Runs with PBEsol in ABINIT are used to determine the biaxial strain in its plane at which PtS2 (single layer) has an ionisation energy of 6.334 eV, within 0.005 eV. Results can only be obtained for 0, +1, +2 and +4 %.

A first run at 0 % yields 6.347 eV. With the first result too high at an end of the range, only one side of the settings was left to try. Setting +2 % came next and yielded 6.308 eV. The last two runs, joined by a straight line, reach the target at approximately +0.7 %. The next run is therefore at +1 %, which gives 6.334 eV. As this is within the tolerance around the target, the search ends.